At what strain along [010] under uniaxial stress does the mean nearest-neighbour distance of La3Al2FeO9 (Cmmm) reach 2.0644 Å, within 0.0008 Å? This is determined by calculations with PET-OMat-S in UPET. Runs may be made at -1.6, -0.8, 0, +0.8 and +1.6 %. No other settings are possible.

Starting at +0.8 %, the result is 2.0615 Å.

The value obtained is too low. Physically, stretching a crystal usually moves its atoms apart. The search accordingly proceeds to +1.6 %, with a result of 2.0641 Å.

This is within the tolerance, and the search ends here.